Take TiAl2 (Pmmn). We change its biaxial strain in the (001) plane until the in-plane stress is 2.4 GPa, within 0.3 GPa. The calculations are PET-OMAD-S, done in UPET 0.3.1. The catch is that runs exist for -1.5, -0.75, +0.75 and +1.5 % and for nothing in between.

At +0.75 %, the first run gives 1.4 GPa. Right now we are too low. From physics, more stretching needs more tensile stress. So the next run should use +1.5 %. That run gives 2.4 GPa. That result falls inside the tolerance. The search ends here, with two runs in total.